This search seeks the biaxial strain in the (0001) plane for which Ga3InN4 (P3m1) has a density of 6.405 g/cm³, with a tolerance of 0.009 g/cm³. Each run is a PBEsol calculation performed in VASP 6.6.1. Within this study, a crystal can be evaluated at -0.5, 0, +0.5 and +1 % only.

Starting at +1 %, one obtains 6.294 g/cm³. So far the value is too low. It is known that stretching a crystal usually lowers its density. The search therefore moves to 0 %, and the result is 6.387 g/cm³. Although the change was in the right direction, the target was not reached. Continuing to -0.5 % yields 6.434 g/cm³. Although 6.405 g/cm³ lies between the results for -0.5 % and 0 %, which are adjacent among the available settings, neither result falls within the tolerance. Of the two, 0 % comes closest, with 6.387 g/cm³. Interpolating linearly gives an estimate of about -0.19 %.